## Matching a target electron affinity within a set of films with (11-20) faces

The task is to identify, among 13 films with (11-20) faces, a crystal whose electron affinity equals 2.0 eV within 0.1 eV. Calculations are performed with HSE06@PBE in GPAW 26.7.0 for one candidate at a time. Before these calculations, the crystal structures had been relaxed with PBE.

Earlier calculations provide the band gap for every candidate, and these values are collected in the table below.

```
candidate       crystal structure                    film  band gap (eV)
RbLuSe2(11-20)               R-3m                   4.2 Å          3.418
B2PN(11-20)                  P3m1                   8.7 Å          1.711
La2WO6(11-20)                 R-3                   6.4 Å          4.949
BaSrF4(11-20)                R-3m                   8.6 Å          7.467
NaBiTe2(11-20)               R-3m                   6.8 Å          0.930
Si3Sn(11-20)                  R3m         4.1 Å, H-capped          2.693
RbLuSO(11-20)                 R3m                   5.5 Å          2.954
Zn3CdS4(11-20)               P3m1                   9.8 Å          3.191
MgZnO2(11-20)               P-6m2                   7.0 Å          2.935
Al2TeC(11-20)                 R3m                   5.5 Å          0.904
Cs2O(11-20)                     –  8 Å, Cs at the surface          1.863
AlGaSbP(11-20)                R3m                   4.1 Å          2.316
GaInN2(11-20)                 R3m                   5.1 Å          1.412
```

Among films with (11-20) faces, a larger band gap has in earlier results mostly gone together with a smaller electron affinity. The search uses this to decide which candidate to try. As the first candidate we take RbLuSe2(11-20). Its electron affinity comes out at 2.2 eV. Because the last result is too high, we move to La2WO6(11-20), whose band gap of 4.949 eV is larger. The calculation yields 2.0 eV. That agrees with the target of 2.0 eV closely enough, so this is the crystal in question, and the search stops.